## Finding the pressure that gives LiNbO3 (R3c) a chosen band gap

For LiNbO3 (R3c), we search for the pressure that brings the band gap to 3.575 eV, allowing a deviation of 0.007 eV. All runs use PBEsol in Quantum ESPRESSO. Only the following settings are available for runs: 0, 4, 8 and 16 GPa.

The run at 16 GPa comes first and gives 3.637 eV. The result at the extreme setting exceeds the target, which leaves settings on a single side. Of these, 8 GPa is the next to run, and it returns 3.572 eV. This result is close enough to the target of 3.575 eV, and we stop here after two runs. If we interpolate between the runs, we find that 3.575 eV itself would be reached near 8.37 GPa.